The question is which of 14 crystals of space group R3m that contain sulfur has a band gap of 1.63 eV, within 0.08 eV. We calculate the band gap with PBE in FLEUR MaX-R8.1, one candidate at a time. One thing to keep in mind: the structures were relaxed beforehand with a different method, PBEsol.

What we already know for every candidate is the mean atomic mass, listed here.

```
candidate  mean atomic mass (u)
CuInS2                       61
Hg2TeS                      140
Pb2TeS                      144
PtPbTeS                     140
MgPbSeS                      86
ZnPbSeS                      96
MgCdS2                       50
ZnBeS2                       35
Zn4PbS5                      63
InTlSeS                     108
CdPbSeS                     108
NaGdSeS                      73
Zn5Se4S                      67
Zn4CdS5                      53
```

Earlier results for crystals of space group R3m that contain sulfur show that those with a higher mean atomic mass mostly have a smaller band gap. That gives us a way to choose the next candidate.

The first candidate is MgCdS2, which gives 1.97 eV. Too high. We go to a higher mean atomic mass and take Zn4PbS5, whose mean atomic mass is 63 u. That gives 0.72 eV. Fitting a straight line through the last two results gives a mean atomic mass near 54 u. We pick Zn4CdS5, at 53 u, the nearest one left, and get 1.67 eV. This result falls within the tolerance, which makes this crystal the one being looked for.